A search was made among 10 crystals of space group Cmcm for a density of 6.30 g/cm³, within 0.10 g/cm³, with each candidate calculated in turn using r2SCAN+rVV10 in VASP.

The table below gives the known mean atomic mass of each candidate.

```
candidate  mean atomic mass (u)
Ta3Ru                    160.98
Si2Te                     61.26
Pb3SO6                    74.97
InB2N3                    29.74
GeH4                      15.33
TlI                      165.64
Sn2Te                    121.67
Ge2Te                     90.95
TlCl                     119.91
Ti3Ru                     61.17
```

Earlier work on crystals of space group Cmcm had shown a general tendency for a higher mean atomic mass to accompany a higher density, and the search followed this tendency. Starting with Si2Te, the calculation gave 3.93 g/cm³. Being too low, the result led to the choice of Ge2Te, a crystal with a higher mean atomic mass of 90.95 u, which yielded 5.44 g/cm³. A straight line through the last two results put the target at a mean atomic mass of about 107.86 u. Of the candidates left, TlCl came nearest, at 119.91 u, and it gave 6.77 g/cm³. The search ended without a match. The results so far, together with the rule that guided the search, placed the mean atomic mass of the wanted crystal between 90.95 u and 119.91 u, but none of the untried candidates had a mean atomic mass in that range. The closest result was that of TlCl, at 6.77 g/cm³.